# Searching crystals that contain silicon for the desired band gap

This section follows a search through 11 crystals that contain silicon for a band gap of 5.538 eV, with a tolerance of 0.200 eV, where each candidate was calculated in turn with PBE+D3(BJ) in VASP. Before these calculations, all structures were relaxed with r2SCAN. The following table gives the known mean atomic mass of each candidate.

| candidate | structure | mean atomic mass (u) |
|---|---|---|
| SiO2 | P6_3/mmc | 20 |
| SiGe5SnC5 | Pm | 48 |
| Si4GePb2C5 | Cm | 55 |
| Na2La2Si3O10 | I4/mmm | 33 |
| ZnCdSiO4 | Imma | 39 |
| SrSi2 | I4_1/amd | 48 |
| Si3Ge2SnC2 | Cmm2 | 47 |
| SiO2 | I4/mmm | 20 |
| SiGeSnN4 | P2_1/m | 39 |
| MgSiO3 | P2_1/c | 20 |
| Si3GeSnC3 | Cm | 39 |

Among crystals that contain silicon, a higher mean atomic mass has mostly gone along with a smaller band gap in earlier results, which served as a guide in this search. Starting with SrSi2, the calculation yields 0.000 eV. The value is too low, which points to a crystal with a lower mean atomic mass, and SiO2 (P6_3/mmc), whose mean atomic mass is 20 u, yields 5.460 eV. This is the crystal that was sought, and the search ends here.